We seek the biaxial strain in the (100) plane at which the volume per atom of GeS (Pnma) equals 21.86 Å³ to within 0.05 Å³. The calculations use rev-vdW-DF2 as implemented in VASP. Runs are limited to 0, +1, +2 and +3 %, and no intermediate settings are available.

The initial calculation at 0 % yields 20.91 Å³. So far the value is too low. It is known that stretching a crystal usually gives it more volume. The search therefore moves to +1 %, which gives 21.24 Å³. A linear estimate from the last two results places the target near +2.9 %. We therefore run at +3 %, the closest available setting, and obtain 21.86 Å³. This lies within the tolerance, and the search is complete after three runs in total.